We wish to know the biaxial strain in its plane at which the minimum direct gap of GaSe (single layer) comes to 1.4 eV, give or take 0.1 eV. Calculations with LDA, carried out in SIESTA 5.4.2, will settle the question. It should be borne in mind that the computations are limited to 0, +1, +2 and +4 %.

We begin at +2 % and obtain 1.8 eV.
This is too high, and a single run cannot tell us which way to go, so a second run is made at 0 %. It gives 2.3 eV.
From a linear estimate, about +3.6 % should hit the target. The closest available setting is +4 %, and its result is 1.4 eV.
This lies within the tolerance, so we are finished after three runs.